**Search over biaxial strain in the (001) plane for the strain normal to the plane of TaIrTe4 (Pmn2_1)**

This search looks for the biaxial strain in the (001) plane that gives TaIrTe4 (Pmn2_1) a strain normal to the plane of 1.733 %, with a tolerance of 0.200 %. All runs use r2SCAN+D3(BJ) in VASP. The available settings are limited to -2, -1, +1 and +2 %.

The first run, at -1 %, gives 0.920 %. So far the value was too low. The next setting, -2 %, lies on the side indicated by the fact that a crystal that is stretched in a plane usually gets thinner across it. Its result was 1.792 %. The value is close enough to the target, so no further run is needed. The search took two runs.